Sought: a crystal among 13 crystals of space group P6/mmm whose density of states near the Fermi level is 0.269 states/eV per atom, within 0.030 states/eV per atom. The density of states near the Fermi level is obtained with SCAN in VASP, for one candidate at a time. The following table gives the known mean atomic mass of each candidate.

| candidate | mean atomic mass (u) |
|---|---|
| Ta | 181 |
| ScP2 | 36 |
| HfB2 | 67 |
| ZrB2 | 38 |
| LiCu5 | 54 |
| TaAl2 | 78 |
| Nb | 93 |
| MoB2 | 39 |
| TaGa2 | 107 |
| TiC2 | 24 |
| LaPd5 | 112 |
| TaP2 | 81 |
| TiGa2 | 62 |

For crystals of space group P6/mmm, earlier results indicate that the mean atomic mass and the density of states near the Fermi level mostly rise together. Candidates were therefore chosen on this basis.

The first candidate is TiGa2, and its density of states near the Fermi level comes out as 0.711 states/eV per atom. Since the value is too high, a candidate with a lower mean atomic mass is chosen. TiC2 (24 u) gives 0.256 states/eV per atom. The target 0.269 states/eV per atom is thereby met, so this crystal was taken as the one looked for.